Among 13 crystals of space group Cmcm, one with a volume per atom of 11.2 Å³, within 0.3 Å³, is sought. Calculations with PBE+U in VASP are run one candidate at a time.

All candidates have a known mean atomic mass. The table gives these values.

| candidate | mean atomic mass (u) |
|---|---|
| Sr2TaVO7 | 47.19 |
| MgVCuO4 | 28.97 |
| GdAl8Cd2Ir2 | 75.57 |
| KNiCuO2 | 38.67 |
| La3CrPbO8 | 61.84 |
| CsMnSnF7 | 43.95 |
| EuGaSn | 113.46 |
| GdGa4Co | 82.51 |
| BaV2B2O7 | 31.07 |
| Rb3CoNiO4 | 48.67 |
| ZrInNiF7 | 39.77 |
| EuCo3Ni2P3 | 59.90 |
| MgNi4O6 | 32.28 |

Earlier results for crystals of space group Cmcm show a trend. Those with a higher mean atomic mass mostly have a larger volume per atom. We use this to guide the choice.

The first candidate is BaV2B2O7. Its volume per atom comes out at 13.2 Å³.

The result is above the target. The next choice is MgVCuO4, with a lower mean atomic mass of 28.97 u. It gives 11.4 Å³.

The result is close enough to the target of 11.2 Å³. This crystal is the answer, found after two runs.